Among 10 crystals that contain silicon, a crystal with a basal-plane thermal expansion coefficient at 300 K of 18.7 ×10⁻⁶/K, within 0.7 ×10⁻⁶/K, was sought. Candidates were calculated one after another using PBEsol in VASP.

Earlier calculations had already given formation energy for every candidate. These values are listed below.

| candidate | structure | formation energy (eV/atom) |
|---|---|---|
| NbWSi4 | P4/mmm | -0.5139 |
| SiO2 | P4_32_12 | -2.8837 |
| WSiGe | I4mm | -0.2114 |
| Si5Sn | P3m1 | 0.0999 |
| Si2Ge | P3m1 | 0.0124 |
| SiGe2Sn | P-4m2 | 0.0649 |
| TaSi2 | I4/mmm | -0.5046 |
| Si7Ge | P3m1 | 0.0148 |
| SiGe | P-3m1 | 0.0253 |
| SiSn | P-6m2 | 0.1323 |

Earlier results for crystals that contain silicon showed that those with a higher formation energy mostly had a smaller basal-plane thermal expansion coefficient at 300 K. This guided the choice of candidates.

SiGe2Sn was calculated first and gave 4.9 ×10⁻⁶/K. The value was too low. The search moved to a lower formation energy with NbWSi4 (-0.5139 eV/atom), which gave 6.7 ×10⁻⁶/K. To bring the value up toward the target, SiO2 was taken next for its lower formation energy of -2.8837 eV/atom. The result was 22.1 ×10⁻⁶/K. The search ended without a match. Based on the results so far and the rule that guided the search, the wanted crystal was expected to have a formation energy between -2.8837 eV/atom and -0.5139 eV/atom, but none of the untried candidates fell in that range. The closest result was that of SiO2, at 22.1 ×10⁻⁶/K.